Finding the strain along [11-20] under uniaxial stress that gives SiGe (P-6m2) a desired volume per atom

The question addressed here is at which strain along [11-20] under uniaxial stress the volume per atom of SiGe (P-6m2) reaches 21.873 Å³, within 0.020 Å³, and it is answered by PBE calculations in GPAW. Calculations are available only at -1.6, -0.8, 0, +0.8 and +1.6 %, so the answer can be given only in terms of these settings.

At 0 %, the initial run produces 22.080 Å³. The value obtained so far is too high, and since stretching a crystal usually gives it more volume, the next run was placed at -0.8 %, which gave 21.966 Å³.

A linear estimate based on the last two runs puts the target near -1.45 %. Since the closest setting available is -1.6 %, the run is made there, with a result of 21.861 Å³. The result is thus within the tolerance, which concludes the search after three runs.